Calculations with SevenNet-l3i5, run in SevenNet, were set up to find the biaxial strain in the (0001) plane at which the mean nearest-neighbour distance of ScAl2BiO6 (R3) reached 2.001 Å, give or take 0.002 Å. Only a fixed set of settings was available for the simulations: 0, +1, +2 and +3 %.

The search began at 0 %, which gave 1.971 Å. The value so far was too low. Since stretching a crystal usually moves its atoms apart, the next run used +1 %, which gave 1.981 Å.

A straight line through the last two runs reached the target at about +3.0 %. The nearest available setting was +3 %, which gave 2.002 Å. This matched 2.001 Å closely enough, and the search was complete.